**Thickness of a film with (11-20) faces needed for the target mean nearest-neighbour distance of MgZnSeS (P3m1)**

The task is to find the thickness of a film with (11-20) faces giving MgZnSeS (P3m1) a mean nearest-neighbour distance of 2.3790 Å, to within 0.0010 Å. Runs are done with r2SCAN in the unnamed code. Only the settings 6, 8.1, 10.1 and 12.1 Å are available for runs.

The first run, at 8.1 Å, gives 2.3613 Å. This is too low, and one run does not show which way to go, so a second run follows at 6 Å. It gives 2.3563 Å. The change went the wrong way. Going to the other side, at 12.1 Å, gives 2.3785 Å. That lies within tolerance of the target of 2.3790 Å. The search ends after three runs.